Among 9 crystals of two elements, we seek one whose elastic constant C44 is 17.1 GPa within 4.0 GPa, calculating candidates one by one with PET-OMAD-S in UPET.

Values of the mean nearest-neighbour distance, known from earlier calculations, are given for each candidate in the table below.

| candidate | structure | mean nearest-neighbour distance (Å) |
|---|---|---|
| SrCa | CsCl type | 3.89 |
| Sc3In | Cu3Au type | 3.15 |
| AlAu3 | Cu3Au type | 2.85 |
| CdSe | NiAs type | 2.83 |
| TaNb | P4/nmm | 2.83 |
| VN | WC type | 2.04 |
| WMo | P4/nmm | 2.72 |
| NiCu | R-3m | 2.47 |
| SiGe2 | I4_1/amd | 2.40 |

The choice is guided by earlier results for crystals of two elements: in these, a larger mean nearest-neighbour distance mostly comes with a lower elastic constant C44. The search opens with Sc3In, at 52.0 GPa. A value that is too high calls for a larger mean nearest-neighbour distance, so SrCa, whose mean nearest-neighbour distance is 3.89 Å, is calculated next, giving 17.3 GPa. This is the crystal sought, and the search ends.